Screening films that contain silicon by ionisation energy

Using VASP 6.6.1 with SCAN, the ionisation energy is calculated for one candidate at a time, to find which of 11 films that contain silicon has a value of 4.88 eV, within 0.10 eV. A separate method, r2SCAN, was used to relax the crystal structures before these calculations were made. The table below lists the band gap of each candidate, taken from earlier calculations.

```
candidate       crystal structure              film  band gap (eV)
Si3Ge(110)                   Pmma   4.1 Å, H-capped            2.9
TiSiO4(010)                Pmc2_1            15.3 Å            3.5
ZrSiGe2O8(100)               Cmmm             9.3 Å            1.4
Al2SiGeO7(010)                 Cm             7.8 Å            3.5
Si3Sn(100)                   P2/m  17.1 Å, H-capped            0.6
Si4GeSn(11-20)               P3m1   4.0 Å, H-capped            2.3
SiO2(110)                  C222_1             8.8 Å            3.3
SiC(110)              zinc blende   4.6 Å, H-capped            3.1
SiSn(010)                    Imm2  11.1 Å, H-capped            0.9
Si2N2O(110)                Cmc2_1            18.9 Å            4.3
SiGeO4(110)                C222_1            15.0 Å            4.9
```

Earlier results for films that contain silicon show that those with a larger band gap mostly also have a higher ionisation energy. This was used to guide the choice of candidates.

SiGeO4(110) is calculated first, with a result of 8.64 eV. This is too high, so the next candidate has a smaller band gap: ZrSiGe2O8(100), with 1.4 eV. It gives 7.18 eV. The result lies above the target, so Si3Sn(100) is tried next, as its band gap is smaller (0.6 eV). It gives 4.48 eV. A straight line through the two latest results points to a band gap near 0.7 eV. The remaining candidate closest to this is SiSn(010) (0.9 eV). The calculation yields 4.75 eV. Since no untried candidate has a band gap between 0.9 eV and 1.4 eV, which is where the results and the search rule place the wanted crystal, the search ends without a result. SiSn(010) came closest, with 4.75 eV.